# The strain along [001] under uniaxial stress needed for a set volume per atom of MgZnO2 (Pmn2_1)

Search over strain along [001] under uniaxial stress for MgZnO2 (Pmn2_1), target volume per atom 12.23 Å³ within 0.01 Å³, using PBE in VASP 6.6.1. The settings are limited to -1.5, 0, +1.5 and +3 %.

Beginning at 0 %: 12.28 Å³. So far the value is too high. It is known that stretching a crystal usually gives it more volume, so the next run uses −1.5 % and gives 12.21 Å³. No setting meets the target. The target of 12.23 Å³ lies between the results for −1.5 % and 0 %, but neither is within tolerance. Closest is −1.5 %, with 12.21 Å³. A straight line between the two results reaches the target at about −1.1 %.